## Search over strain along [100] under uniaxial stress for a target density of NiWMo2 (Cmm2)

Search over strain along [100] under uniaxial stress for NiWMo2 (Cmm2). Target density: 12.651 g/cm³ within 0.004 g/cm³. Each run is a PBEsol calculation in VASP 6.6.1. Calculations can be done for -1.6, -0.8, 0, +0.8 and +1.6 % and for no other settings.

At −1.6 %, the first calculation gives 12.711 g/cm³.

Stretching a crystal usually lowers its density. The value so far is too high. So 0 % is tried next. It gives 12.669 g/cm³.

A straight line through the last two runs reaches the target at about +0.69 %. The nearest available setting is +0.8 %. It gives 12.650 g/cm³.

This lies within the tolerance. The search ends.